Question: at which biaxial strain in the (010) plane does the density of ZrHfO4 (C2/m) reach 8.41 g/cm³, within 0.01 g/cm³? Answered with PBE calculations in GPAW. Runs are limited to -1, -0.5, 0, +0.5 and +1 %.

First run at 0 %: 8.36 g/cm³.
So far the result is too low. Because stretching a crystal usually lowers its density, the search moves to -1 %. The result there is 8.45 g/cm³.
From a linear estimate, the target lies at about -0.56 %. Running the nearest setting, -0.5 %: 8.41 g/cm³.
This meets the target within the tolerance, and no further runs are needed.